The search covers 13 crystals that contain phosphorus. The goal is a mean nearest-neighbour distance of 1.9547 Å within 0.0300 Å, calculated for each candidate in turn with LDA in SIESTA 5.4.2.

The table below lists the mean atomic mass of every candidate, which is already known.

\begin{tabular}{lrr}
\hline
candidate & structure & mean atomic mass (u) \\
\hline
AlBSbP & P3m1 & 47.6 \\
B4PN3 & Cm & 14.5 \\
Sc2ZrRu3P3 & Amm2 & 64.1 \\
AlB5P6 & P-62m & 22.2 \\
In4GeP2Te & I-42m & 90.2 \\
InB2P3 & Fmm2 & 38.2 \\
ZrZn4As2P2 & P4/mmm & 62.7 \\
BP & wurtzite & 20.9 \\
Al2Ga2SbP3 & Pm & 51.0 \\
AlGa3AsP3 & R3m & 50.5 \\
InP & rock salt & 72.9 \\
V6PN2 & P312 & 40.5 \\
AlGa2InAsP3 & Cm & 56.1 \\
\hline
\end{tabular}

The choice follows a trend from earlier results for crystals that contain phosphorus. Where the mean atomic mass is higher, the mean nearest-neighbour distance is mostly larger as well. ZrZn4As2P2 comes first, with a mean nearest-neighbour distance of 2.4305 Å. Too high, so you choose InB2P3, whose mean atomic mass is lower at 38.2 u. The calculation gives 1.9547 Å. That matches the target of 1.9547 Å, and the search ends after two runs.